### Screening crystals of space group R3 for a target volume per atom

We have 12 crystals of space group R3. We want one with a volume per atom of 25.25 Å³, give or take 0.60 Å³. Each candidate is calculated in turn, using r2SCAN in VASP.

The table below lists the mean atomic mass of each candidate. These values are already known.

```
candidate   mean atomic mass (u)
Ga3AsN2                       52
ZnCd5Se4S2                    84
Al3Pd4Ge                      72
Pt4Bi7Sb                     197
Al7As6P                       48
ScGa2InO6                     40
AlGa3O6                       33
GaCuSi2O6                     29
Ag6AsPS6                      68
Si3Ge3N8                      30
BaTiFe2O6                     39
CuPdSn2                      102
```

For crystals of space group R3, past results show a trend. When the mean atomic mass is higher, the volume per atom is mostly larger as well. We let this guide the search. Candidate one is Al3Pd4Ge, with a result of 14.58 Å³. With the result below the target, the search moved to Pt4Bi7Sb, whose mean atomic mass is higher at 197 u, and obtained 25.52 Å³. That is our crystal. In total we made two runs.